This part of the data set asks which of 10 crystals that contain tin has a minimum direct gap of 0.615 eV, within 0.060 eV. The minimum direct gap is calculated for one candidate at a time with PBE in ABINIT.

Listed below is the formation energy for each candidate, known from calculations carried out earlier.

\begin{tabular}{lrr}
\hline
candidate & structure & formation energy (eV/atom) \\
\hline
SrSnO3 & I4/mcm & -2.1542 \\
SnO2 & I4\_1/amd & -1.5097 \\
BaSn2PbO6 & P4/mmm & -1.7077 \\
Cs2SnI6 & Fm-3m & -1.0679 \\
SrSnO3 & Imma & -2.1603 \\
HfSnO4 & Pnc2 & -2.4946 \\
Cs4HfSnI12 & R-3m & -1.2439 \\
CdMoSnO6 & P312 & -1.5280 \\
Si2GeSnO8 & Pm & -1.9792 \\
ScSnSe2I & I-4m2 & -0.9116 \\
\hline
\end{tabular}

Within crystals that contain tin, previous results show an opposite trend between the two properties: as the formation energy increases, the minimum direct gap mostly decreases. The next candidate is chosen with this in mind.

HfSnO4 is calculated first, with a result of 2.743 eV. To bring the result down, the search picks a crystal with a higher formation energy: Cs2SnI6 (-1.0679 eV/atom). It gives 0.219 eV. By a linear estimate from the last two results, the target corresponds to a formation energy near -1.2917 eV/atom. The closest remaining candidate is Cs4HfSnI12 (-1.2439 eV/atom), which yields 0.603 eV. This is the crystal that was looked for, found after three runs.